Calculations with SevenNet-l3i5+D3(BJ) in SevenNet are used to find the strain along [11-20] under uniaxial stress at which the transverse strain of Ga4TeSe3 (P3m1) matches -0.74 %, with a tolerance of 0.08 %. Runs were possible at -2.4, -1.2, +1.2 and +2.4 % only, and the discussion below is confined to these settings.

At +1.2 %, the initial calculation yields a value of -0.38 %. At +2.4 %, the calculation gives -0.78 %. This setting was selected because the preceding value was too high and because a crystal that is stretched in one direction usually shrinks across it. The deviation from the target is within the tolerance. The search is accordingly complete after two runs.